Matching a required mean nearest-neighbour distance within a set of crystals of space group Fm-3m that contain oxygen

This search targets a mean nearest-neighbour distance of 2.255 Å (within 0.006 Å) among 10 crystals of space group Fm-3m that contain oxygen. I calculate candidates one by one with SevenNet-l3i5 in SevenNet.

Below, the candidates are listed with their mean atomic mass, which is already known.

```json
[
  {"candidate": "ZrSnPb2O6", "mean atomic mass (u)": 72.03},
  {"candidate": "Ba2NbRuO6", "mean atomic mass (u)": 56.46},
  {"candidate": "Ba2ZrNbO6", "mean atomic mass (u)": 55.48},
  {"candidate": "ZrHfPb2O6", "mean atomic mass (u)": 78.01},
  {"candidate": "Y2TiCoO6", "mean atomic mass (u)": 38.06},
  {"candidate": "PbSbO3", "mean atomic mass (u)": 75.39},
  {"candidate": "Sr2HfSnO6", "mean atomic mass (u)": 56.84},
  {"candidate": "Sr2TiSnO6", "mean atomic mass (u)": 43.78},
  {"candidate": "Ca2ScReO6", "mean atomic mass (u)": 40.73},
  {"candidate": "CaZrTi2O6", "mean atomic mass (u)": 32.30}
]
```

Earlier results for crystals of space group Fm-3m that contain oxygen show that those with a higher mean atomic mass mostly have a larger mean nearest-neighbour distance. I use this trend to guide the choice of the next candidate.

ZrSnPb2O6 is calculated first and gives 2.246 Å.

The value lies below the target, so I select PbSbO3, with a higher mean atomic mass of 75.39 u. I find 2.223 Å.

With PbSbO3, the value moved away from the target. Evidently the mean atomic mass is not the only factor at play. With the result below the target, I move to ZrHfPb2O6, whose mean atomic mass of 78.01 u is higher. The calculation gives 2.255 Å.

The value agrees with 2.255 Å within the tolerance, so this crystal is the answer to the search.